# Which strain along [111] under uniaxial stress gives W (Pm-3n) the right density

Here we're looking for the strain along [111] under uniaxial stress that gives W (Pm-3n) a density of 18.94 g/cm³, within 0.01 g/cm³. The calculations are done with r2SCAN in VASP 6.6.1. The runs are limited to -2, -1, 0, +1 and +2 %, with nothing in between.

We start at 0 % and get 18.85 g/cm³.

We know that stretching a crystal usually lowers its density. With the current value too low, the sensible next step is −2 %, and that gives 18.96 g/cm³.

The results at −2 % and 0 % straddle the target, so we go to −1 %, between the two, and get 18.91 g/cm³.

So the search ends without a match. The settings −2 % and −1 % sit next to each other and bracket 18.94 g/cm³, yet both miss the tolerance. The best we have is −2 % with 18.96 g/cm³, and interpolating linearly puts the target at roughly −1.6 %.